We have 13 crystals of space group P3m1 that contain carbon and want one whose volume per atom is 18.315 Å³, plus or minus 0.300 Å³. One candidate at a time, we calculate it with AM05 in VASP 6.6.1.

The mean atomic mass of every candidate is known in advance, so here it is.

| candidate | mean atomic mass (u) |
|---|---|
| ZrSi2Ge2C | 51 |
| Ga2CO | 42 |
| SiSnC2 | 43 |
| GeC | 42 |
| NbAlPC | 41 |
| NbVCO | 43 |
| Si2Ge2PbC | 70 |
| NbAlCN | 36 |
| Ti3Ta2Nb3C4 | 69 |
| NbVBC | 42 |
| SiC | 20 |
| SnGeSiC | 58 |
| SnC | 65 |

Among crystals of space group P3m1 that contain carbon, a higher mean atomic mass has mostly gone with a larger volume per atom in earlier results, so we can use the mean atomic mass as a guide. First we calculate NbVBC. The result is 10.234 Å³. We're under the target, so the next candidate should have a higher mean atomic mass. Si2Ge2PbC has 70 u, and it comes out at 18.273 Å³. So this crystal is the match, and the search ends after two runs.